The bulk modulus of crystals that contain arsenic and the search for a given value

The question was which of 13 crystals that contain arsenic has a bulk modulus of 58.37 GPa, within 2.00 GPa. The bulk modulus had to be calculated with PBEsol in the unnamed plane-wave code for one candidate at a time. As a starting point, here are the mean nearest-neighbour distances of the candidates from earlier calculations.

```
candidate,structure,mean nearest-neighbour distance (Å)
AlB5As2P4,P3m1,1.9613
Al2In2SbAs3,Amm2,2.5431
BeAl2SiAs4,I-42m,2.3308
Al4AsP3,P-43m,2.3839
In7Sb3As4,R3m,2.6821
In5As2P3,Imm2,2.5618
Al2GaB2As5,Imm2,2.2810
Ga4SbAs2P,Cm,2.4240
Ga5SbAs4,Imm2,2.4664
Ca3Ag3As2P,P-6,2.7524
AlGa5SbAs5,P3m1,2.4710
K4CdAs2,R-3m,2.9726
Si3As3N,P6_3/m,2.0150
```

For crystals that contain arsenic, earlier results indicate that the bulk modulus is mostly lower where the mean nearest-neighbour distance is larger. The choice of candidates followed this.

For BeAl2SiAs4, the first candidate, the result was 75.93 GPa. That is too high, so I took a crystal with a larger mean nearest-neighbour distance next: Al2In2SbAs3, with a mean nearest-neighbour distance of 2.5431 Å. It gave 58.24 GPa. This crystal is therefore the one sought, found after two runs.